**Which of the crystals of space group Pm has the wanted density**

The task is to find, among 13 crystals of space group Pm, a crystal with a density of 9.8 g/cm³. The tolerance is 0.3 g/cm³. The calculations use PET-OMat-S in UPET, one candidate at a time. Before the search, the mean atomic mass is known for all candidates. Here are the values.

```
candidate,mean atomic mass (u)
Ni3Au3Sn2,125.55
GaIn3As2P2,78.25
MgMnCu4Si2S8,40.38
Fe4CoNi,56.83
Ta2PtWSi3Ge,112.21
Si3Sn2C3,44.71
Zn5HgTe6,107.76
MgZn7O8,38.12
Fe2Sb2PS,69.71
TaNbIr4Mo2Si4,112.25
In2AsP,83.88
Pd3PtGe4,100.61
NiPtRu2Si4,71.03
```

Earlier results for crystals of space group Pm show a pattern. Those with a higher mean atomic mass mostly have a higher density. This guides our choice among them.

1. We start with Fe2Sb2PS. The calculation gives 6.9 g/cm³.
2. The value lies below the target. So the next candidate should have a higher mean atomic mass. We take Pd3PtGe4, whose mean atomic mass is 100.61 u. The result is 10.0 g/cm³.

This crystal meets the target within the tolerance. No further candidates are needed.